Calculations with PBE+D2 in Quantum ESPRESSO determine at which biaxial strain in the (100) plane the mean nearest-neighbour distance of ScAlN2 (P4/mmm) reaches 2.164 Å within 0.001 Å. The accessible settings are limited to -0.8, 0, +0.8 and +1.6 %.

We start at 0 %, which gives 2.158 Å. As stretching a crystal usually moves its atoms apart and the result so far is too low, the search moves to +0.8 %, giving 2.164 Å. The result matches the target of 2.164 Å within tolerance, and no further runs are needed.